The question was which of 13 single layers that contain nitrogen has a band gap of 1.82 eV, within 0.09 eV. The band gap was calculated with PBE in VASP, for one candidate at a time. The mean nearest-neighbour distance of each candidate is known from earlier calculations and is listed below.

| candidate | mean nearest-neighbour distance (Å) |
|---|---|
| Ge2NCl | 2.1316 |
| Zn2NCl | 2.0692 |
| SnBrN | 2.3576 |
| TiBrN | 2.2137 |
| B4PN3 | 1.5178 |
| Ge2IN | 2.1905 |
| GaAlN2 | 1.8163 |
| Sb3AsN4 | 2.0095 |
| Ga2NCl | 2.0043 |
| In2NCl | 2.2095 |
| VBrN | 2.1731 |
| SbN | 2.1063 |
| Al2NCl | 1.9477 |

For single layers that contain nitrogen, a larger mean nearest-neighbour distance has been found in earlier results to go mostly with a smaller band gap. The choice was guided by this.

The search was started with Al2NCl, which gave 2.49 eV.

The result exceeded the target, and SbN, whose mean nearest-neighbour distance was 2.1063 Å, was chosen for its larger mean nearest-neighbour distance. It gave 1.78 eV.

This lies within the tolerance, and the search was stopped after two runs, with this crystal as the result.